**The mean nearest-neighbour distance of TaAl3 (I4/mmm) as a function of biaxial strain in the (001) plane**

The aim was to find the biaxial strain in the (001) plane at which TaAl3 (I4/mmm) has a mean nearest-neighbour distance of 2.69 Å, to within 0.01 Å, using r2SCAN calculations in VASP 6.6.1. The available runs are restricted to -1, 0, +1 and +2 %, and intermediate settings were not computed.

The first run, at 0 %, gives 2.71 Å. The value so far is too high, and since stretching a crystal usually moves its atoms apart, the next run moved to -1 %, which gave 2.68 Å. That is close enough to the target, 2.69 Å, and the search stops here after two runs. An interpolation between the runs puts the point of exactly 2.69 Å near -0.67 %.